# Finding a crystal with the wanted maximum atomic spin moment among crystals of space group F-43m

This page records a search among 10 crystals of space group F-43m for a maximum atomic spin moment of 3.2 μB (tolerance 0.1 μB). Calculations were done one by one with AM05 in VASP. The table below gives the mean nearest-neighbour distance of each candidate, taken from earlier calculations.

| candidate | mean nearest-neighbour distance (Å) |
|---|---|
| Fe2CoSi | 2.391 |
| MnAlNiSn | 2.686 |
| CoNi2Cu | 2.400 |
| MnCoAgGe | 2.593 |
| CoNi2Pd | 2.474 |
| Fe2CoSn | 2.547 |
| Fe2CoGe | 2.434 |
| MnCoNi2 | 2.418 |
| Fe2CoPb | 2.597 |
| MnAgPtGe | 2.703 |

I chose the next candidate using a trend from earlier results for crystals of space group F-43m: where the mean nearest-neighbour distance is larger, the maximum atomic spin moment is mostly larger as well. For Fe2CoGe, the first one I calculated, the maximum atomic spin moment is 2.6 μB. Below the target, so I went to a larger mean nearest-neighbour distance. Fe2CoSn (2.547 Å) gives 2.7 μB. That is too low, so next is a crystal with a larger mean nearest-neighbour distance: Fe2CoPb, with 2.597 Å. It gives 2.7 μB. Since the result is below the target, I picked MnAlNiSn, with a larger mean nearest-neighbour distance of 2.686 Å. Its result is 3.2 μB. That is close enough to 3.2 μB, so the search ends with this crystal.